Goal: pick, from 10 crystals of space group Amm2 that contain selenium, a crystal with an effective hole mass of 0.44 mₑ within 0.02 mₑ. The effective hole mass comes from r2SCAN runs in VASP 6.6.1, one candidate at a time.

Earlier calculations supply the minimum direct gap for every candidate. The table collects these values.

```
candidate     minimum direct gap (eV)
Be3CdSeS3                        2.27
Mg3CdSeS3                        2.54
Zn2Cd2TeSeS2                     1.09
Cd4TeSeS2                        0.75
Zn3CdSeS3                        1.60
Y3BiSe2O4                        2.56
Mg2Cd2TeSeS2                     1.64
NaLiTa2Se6                       1.49
AlGaIn6Se8                       0.71
ZnCd3Te2Se2                      0.90
```

Earlier results for crystals of space group Amm2 that contain selenium show that a larger minimum direct gap mostly goes with a larger effective hole mass. This guides the choice of the next candidate. Starting with Be3CdSeS3, we obtain 0.49 mₑ. Above target. Next comes Mg2Cd2TeSeS2, with a smaller minimum direct gap (1.64 eV), and the result is 0.47 mₑ. To bring the value down, we pick a crystal with a smaller minimum direct gap, NaLiTa2Se6 at 1.49 eV. It gives 0.85 mₑ. The value for NaLiTa2Se6 goes the wrong way despite its minimum direct gap. The rule of thumb has limits, and the search carries on. To bring the value down, we pick a crystal with a smaller minimum direct gap, AlGaIn6Se8 at 0.71 eV. It gives 0.44 mₑ. That result matches the target within the tolerance, and this crystal is the one the search looks for.